The aim is to find the thickness of a film with (110) faces at which the surface energy of NiGe (Pnma) reaches 1.574 J/m², within 0.010 J/m². Calculations with PBEsol in GPAW 26.7.0 answer this. Runs were possible only at the settings 4.3, 5.8, 7.2 and 8.7 Å.

Run one is at 8.7 Å, with a result of 1.812 J/m². Since the first setting lies at one end of the range, a result that is too high leaves only one side open. The search moves to 7.2 Å. This run gives 1.811 J/m². The target has not yet been reached in this direction. We go on to 5.8 Å. The result is 1.760 J/m². The last step went the right way but not far enough. The next run is at 4.3 Å, further on. It gives 1.578 J/m². The result falls within the tolerance. In total, the search took four runs.